Our task is to locate the strain along [11-20] under uniaxial stress that brings the transverse strain of Si5SnC6 (P3m1) to -0.261 %, within 0.050 %, by means of LDA calculations in VASP 6.6.1. Runs may be carried out at -3, -1.5, +1.5 and +3 %, and at no other settings.

The first run, at -3 %, gives 0.472 %. Because a crystal that is stretched in one direction usually shrinks across it, a result that is too high tells us on which side of the current setting to look. The next run uses +1.5 % and yields -0.251 %. This value is close enough to -0.261 %, and the search is complete after two runs.